The question here is which biaxial strain in the (110) plane brings the in-plane stress of AlP (zinc blende) to 2.0 GPa within 0.2 GPa. It is answered with GFN1-xTB calculations in tblite. At settings other than -1.6, -0.8, +0.8 and +1.6 %, no runs could be done.

A first run at -0.8 % results in -1.2 GPa. Up to this point the value was too low. It is known that more stretching needs more tensile stress, so the search moved to +0.8 % and obtained 1.1 GPa. A straight line through the last two runs reaches the target at about +1.43 %. The nearest available setting is +1.6 %, which gives 2.1 GPa. This is within the tolerance, so the search ended after three runs.